Using UPET at the PET-OMat-S level, we searched for the biaxial strain in the (001) plane giving Al4CuRu (P4/nmm) a volume per atom of 16.82 Å³, within 0.03 Å³. The settings open to us are limited to -2, -1, 0, +1 and +2 %.

We started at 0 %, which gives 16.52 Å³. Because stretching a crystal usually gives it more volume, a result that is too low calls for a move towards +1 %. That run gives 16.65 Å³. A straight line through the last two runs reaches the target at about +2.3 %. The nearest available setting is +2 %, which gives 16.81 Å³. Close enough to 16.82 Å³, so the search is complete.